Screening crystals of space group Immm that contain nitrogen for a target density of states near the Fermi level

The question is which of 8 crystals of space group Immm that contain nitrogen has a density of states near the Fermi level of 0.421 states/eV per atom, within 0.005 states/eV per atom. I calculate the density of states near the Fermi level for one candidate at a time with vdW-DF-cx in SIESTA. The table lists the known mean atomic mass of each candidate.

```json
[
  {"candidate": "Hf3AlN2", "mean atomic mass (u)": 98.41},
  {"candidate": "Ti2NbN3", "mean atomic mass (u)": 38.44},
  {"candidate": "Hf3GaN2", "mean atomic mass (u)": 105.53},
  {"candidate": "Hf2NbN3", "mean atomic mass (u)": 81.98},
  {"candidate": "NbCr2N3", "mean atomic mass (u)": 39.82},
  {"candidate": "Zr2NbN3", "mean atomic mass (u)": 52.90},
  {"candidate": "Hf3BN2", "mean atomic mass (u)": 95.72},
  {"candidate": "Zr2Ti2NbN5", "mean atomic mass (u)": 44.11}
]
```

For crystals of space group Immm that contain nitrogen, earlier results show the mean atomic mass and the density of states near the Fermi level mostly moving in opposite directions: a higher mean atomic mass, a lower density of states near the Fermi level. I choose the candidates with this in mind.

I start with Hf3GaN2. Its density of states near the Fermi level comes out as 0.286 states/eV per atom. Too low. The next candidate has a lower mean atomic mass: Zr2Ti2NbN5 (44.11 u). The result is 0.406 states/eV per atom. The last value is too low. I continue with Ti2NbN3, whose mean atomic mass of 38.44 u is lower, and get 0.422 states/eV per atom. This is the crystal sought. The search is complete.